# Screening films that contain tellurium for a chosen electron affinity

To find the crystal among 12 films that contain tellurium whose electron affinity is 2.618 eV, within 0.040 eV, the candidates were calculated one by one with VASP at the PBEsol level. Earlier calculations provide the band gap of all the candidates, and these values are collected in the following table.

| candidate | crystal structure | film | band gap (eV) |
|---|---|---|---|
| GaAuTe2(11-20) | R3m | 8.9 Å | 0.50 |
| GeSn4Te4Se(11-20) | R3m | 6.5 Å | 0.29 |
| SnPbTeS(11-20) | R3m | 8.6 Å | 0.81 |
| LaAlTe3(100) | I-4m2 | 4.4 Å | 0.48 |
| Te8Se(100) | C2 | 14.8 Å | 0.51 |
| MgZn2Cd2Te5(010) | Imm2 | 4.5 Å | 2.07 |
| Pb2TeSe(11-20) | R-3m | 4.5 Å | 1.26 |
| Zn3TeSeS(100) | Imm2 | 6.1 Å | 1.47 |
| BaLiTeF(100) | P4/nmm | 4.5 Å | 2.21 |
| Zn4CdTe2Se3(11-20) | R3m | 6.2 Å | 1.76 |
| LiScTe2(11-20) | R3m | 6.9 Å | 1.07 |
| GaInTeS2(010) | Imm2 | 15.0 Å | 1.80 |

Earlier results for films that contain tellurium show that those with a larger band gap mostly have a smaller electron affinity, and this trend was used to guide the choice of candidates. Starting with LiScTe2(11-20), the electron affinity comes out as 4.181 eV. Because the last result is too high, BaLiTeF(100) was taken next, as its band gap of 2.21 eV is larger, and the calculation gives 2.627 eV. This value is sufficiently close to the target, so this crystal is the one the search was aiming for.